## Matching the elastic constant C12 to a target across crystals of space group P-3m1

One of 10 crystals of space group P-3m1 is wanted whose elastic constant C12 is 100.6 GPa within 7.0 GPa. The elastic constant C12 comes from SevenNet-0 runs in SevenNet, one crystal per run. The mean nearest-neighbour distance of each candidate is known from earlier calculations:

| candidate | mean nearest-neighbour distance (Å) |
|---|---|
| Hf2TiCN2 | 2.2297 |
| Sc3C2F | 2.2827 |
| LaCe2O3 | 2.4965 |
| ZnSn2Te3 | 3.0598 |
| Ni3PtSi2 | 2.3859 |
| Ca2PbBr6 | 3.0947 |
| CuPdSn2 | 2.6885 |
| Ba2TiNbTe6 | 3.0102 |
| TiTaNbC3 | 2.2100 |
| GaMo4P2C | 2.3479 |

In earlier results for crystals of space group P-3m1, mean nearest-neighbour distances and elastic constants C12 mostly move in opposite directions: a larger mean nearest-neighbour distance, a lower elastic constant C12. The selection follows this trend.

Ni3PtSi2 comes first and gives 271.3 GPa. The result is above the target. We move to a larger mean nearest-neighbour distance and take Ca2PbBr6 (3.0947 Å), which gives 23.2 GPa. Too low, so next comes a crystal with a smaller mean nearest-neighbour distance: CuPdSn2, at 2.6885 Å. It gives 89.0 GPa. Below the target. Next is LaCe2O3, whose mean nearest-neighbour distance is smaller at 2.4965 Å, with a result of 97.3 GPa. This crystal is the one sought, and the search ends here.